Which of these 9 crystals of the CdI2 type has a density of 4.258 g/cm³, give or take 0.200 g/cm³? We go through them one by one, computing the density with PBEsol in SIESTA 5.4.2. For every candidate the mean atomic mass is already known, and here it is:

```
candidate  mean atomic mass (u)
Co2Ni                      58.9
Al2Ge                      42.2
Al2Ga                      41.2
V2C                        38.0
Ag2F                       78.2
Sc2C                       34.0
NiGe2                      68.0
Co2Pd                      74.8
NaGe2                      56.1
```

We lean on earlier results for crystals of the CdI2 type here, which show that those with a higher mean atomic mass mostly also have a higher density.

First up is Sc2C, which gives 3.219 g/cm³. Since that is too low, Al2Ga, with a higher mean atomic mass of 41.2 u, is next. Result: 4.147 g/cm³. That settles it: this crystal is the one we were looking for.